The task is to find the biaxial strain in the (100) plane at which the minimum direct gap of WMoS4 (Cm) reaches 1.169 eV, within 0.008 eV. We answer this with PBE+D3(BJ) calculations in VASP. The settings we are able to run are -3.6, -2.4, -1.2 and 0 %, and no others.

The first run, at -1.2 %, gives 1.226 eV.

We are above the target and do not yet know which way to go, so we also run at -2.4 %. That gives 1.289 eV.

Drawing a straight line through the last two results, the target lies near -0.1 %. The nearest available setting, 0 %, gives 1.167 eV.

That falls within the tolerance, so the search is finished.